Which strain along [001] under uniaxial stress gives Al2In4SbP5 (Pm) a minimum direct gap of 0.224 eV, within 0.008 eV? Runs with PBE+D3(BJ) in CP2K settle it. The available settings are -4.5, -3, -1.5 and 0 %, and no others can be run.

The search starts at −4.5 %, with a result of 0.383 eV. Starting at the extreme setting left a value that is too high. Every remaining setting lies on one side. The next run uses −3 % and gives 0.356 eV. The direction holds, so the next run continues to −1.5 %. It gives 0.300 eV. A straight line through the two latest runs points to about +0.5 %. The run at 0 %, closest to it, gives 0.223 eV. The result lies within the tolerance, so no further run is needed.